The question here is at which strain along [001] under uniaxial stress the volume per atom of GaInTeSe (P2/m) reaches 25.466 Å³, within 0.020 Å³, and we answer it with PET-MAD-S 1.6 calculations in UPET. We're limited here, because the only settings available for a run are -1.6, -0.8, 0, +0.8 and +1.6 %.

Our opening run at 0 % yields 25.567 Å³. The value so far is too high, and since stretching a crystal usually gives it more volume, the next setting to try is −0.8 %, which gives 25.465 Å³. That is within the tolerance of the target, so the search stops here.